Calculations with PBE in GPAW are used to locate the biaxial strain in the (100) plane at which the density of RhSi (P2_1/c) equals 8.06 g/cm³ to within 0.01 g/cm³. Runs are available only at -1.5, -1, -0.5 and 0 %.

We begin at -1 % and obtain 8.10 g/cm³. The last result is too high. Given that stretching a crystal usually lowers its density, the search continues with 0 %. The result there is 8.00 g/cm³. From the last two runs, a straight line places the target at roughly -0.60 %, so the nearest available setting, -0.5 %, is run next and gives 8.05 g/cm³. The search is complete after three runs, since this value is within the tolerance.

The following table gives every run in the sequence in which it was carried out.

```
strain (%)  density (g/cm³)
-1                     8.10
0                      8.00
-0.5                   8.05
```